## Finding the pressure that gives Si3Ge (P3m1) a chosen density

For Si3Ge (P3m1), we look for the pressure at which the density equals 3.382 g/cm³ within 0.010 g/cm³. Each run uses PBEsol in GPAW. The calculations cover only the settings 0, 2, 4 and 8 GPa.

The first run, at 2 GPa, gives 3.207 g/cm³. So far the value is too low. Given that pressure raises the density, the search turns to 4 GPa, where the calculation yields 3.272 g/cm³.

Drawing a straight line through the last two results, we expect the target at about 7.4 GPa. The nearest setting we can use is 8 GPa, which yields 3.389 g/cm³. The value falls within the tolerance, which concludes the search.